At which biaxial strain in the (0001) plane does the band gap of GaAlAs2 (P3m1) reach 0.58 eV, within 0.02 eV? Calculations with PBEsol in VASP answer this. Calculations can be done for -2, -1, 0, +1 and +2 % and for no other setting.

A run at -1 % comes first. It gives 0.80 eV. This is too high. One run does not show which way to go. A second run at -2 % gives 0.87 eV.

By a linear estimate, the target lies at about +2.1 %. The next run is at +2 %, the nearest available setting. It yields 0.46 eV. The last two runs, joined by a straight line, hit the target near +0.8 %. The closest available setting is +1 %, which gives 0.59 eV. This is within the tolerance of the target, 0.58 eV. The search ends here, after four runs.

The following table collects every run, in order of execution.

```
strain (%)	band gap (eV)
-1	0.80
-2	0.87
2	0.46
1	0.59
```